We want to find, among 10 films with (100) faces, one with an electron affinity of 3.87 eV, give or take 0.07 eV. I calculate the electron affinity with RPBE in SIESTA 5.4.2 for one candidate after the other. The relaxation of the structures was done separately, with PBEsol, before these calculations. We already have the band gap of each candidate from earlier calculations. I have listed them here:

<table>
<tr><th>candidate</th><th>crystal structure</th><th>film</th><th>band gap (eV)</th></tr>
<tr><td>GaInN2(100)</td><td>Pmn2_1</td><td>10.0 Å</td><td>1.0</td></tr>
<tr><td>Si2Ge3Sn(100)</td><td>I-4m2</td><td>4.0 Å, H-capped</td><td>1.6</td></tr>
<tr><td>AlGa2SbAs2(100)</td><td>Imm2</td><td>4.1 Å</td><td>1.2</td></tr>
<tr><td>KAg2SbTe4(100)</td><td>I-42m</td><td>18.3 Å</td><td>0.5</td></tr>
<tr><td>NaZnSb(100)</td><td>P4/nmm</td><td>4.4 Å</td><td>0.7</td></tr>
<tr><td>Al2GaN3(100)</td><td>Cmc2_1</td><td>4.7 Å</td><td>1.9</td></tr>
<tr><td>ZnCdHgTe3(100)</td><td>Imm2</td><td>9.0 Å</td><td>1.5</td></tr>
<tr><td>Sr2MgB2O6(100)</td><td>C2/m</td><td>3.9 Å</td><td>3.1</td></tr>
<tr><td>HfSnS4(100)</td><td>P2_1</td><td>18.6 Å</td><td>0.6</td></tr>
<tr><td>AlIn2Cu3O6(100)</td><td>C2/m</td><td>5.1 Å</td><td>1.2</td></tr>
</table>

The choice was guided by earlier results for films with (100) faces, where those with a larger band gap mostly had a smaller electron affinity.

The first calculation, for NaZnSb(100), gave 2.30 eV.

The result lies below the target. The next candidate was KAg2SbTe4(100), with a smaller band gap of 0.5 eV, and it gave 3.83 eV.

That matches the target of 3.87 eV within the tolerance, so this is the crystal I was looking for. It took two runs to find it.